The goal is a density of 3.75 g/cm³, within 0.01 g/cm³, for SiGe (wurtzite), and the setting we vary is the biaxial strain in the (0001) plane. All runs use Tersoff in LAMMPS. Because runs can only be done at 0, +1, +2 and +3 %, the question has to be settled at one of these settings.

The search begins at 0 %, where the value is 3.93 g/cm³. Our current value is too high. Physics points the way here: stretching a crystal usually lowers its density. Following that, we moved to +1 % and obtained 3.87 g/cm³. The linear estimate from the last two runs is about +3.0 %. The closest setting we can use is +3 %, which yields 3.75 g/cm³. This meets the tolerance, and the search is finished.

The table below lists every run described above, in the order they were carried out.

```
strain (%)  density (g/cm³)
0                      3.93
1                      3.87
3                      3.75
```